Locating a required minimum direct gap among crystals that contain germanium

With PBEsol+U in Quantum ESPRESSO 7.5, 11 crystals that contain germanium are calculated one at a time until a minimum direct gap within 0.1 eV of 3.6 eV is found. No relaxation was performed at this stage. The structures had already been relaxed with PBE.

Already available for all candidates is the mean atomic mass, tabulated below.

| candidate | mean atomic mass (u) |
|---|---|
| TiGeO4 (P-42_1m) | 30.75 |
| GeSn3O8 (Cmmm) | 46.40 |
| TiGeO4 (Cmmm) | 30.75 |
| Zr2GeSnO8 (I-42m) | 41.81 |
| Sr2Si2GeO8 (P4bm) | 33.23 |
| ZrTiGe2O6 (Fm-3m) | 38.03 |
| Si3GeO8 (Cmmm) | 23.74 |
| SiGeO4 (I4_1md) | 27.45 |
| Ti3GeO8 (Cmmm) | 28.69 |
| SiGeO4 (Cmmm) | 27.45 |
| TiGeO3 (Amm2) | 33.70 |

The choice is guided by earlier results for crystals that contain germanium: in most of them, a higher mean atomic mass is accompanied by a smaller minimum direct gap.

The calculation of Sr2Si2GeO8, as first candidate, yields 3.3 eV. This is too low, so a crystal with a lower mean atomic mass is taken next: TiGeO4 (P-42_1m), with 30.75 u. It gives 1.8 eV. Against the rule of thumb, TiGeO4 (P-42_1m) lies further from the target than before. The mean atomic mass evidently does not decide the matter alone, and the search goes on. Since the value lies below the target, Si3GeO8 is chosen for its lower mean atomic mass of 23.74 u. Its result is 3.5 eV. The crystal sought has thus been found, and the search is complete.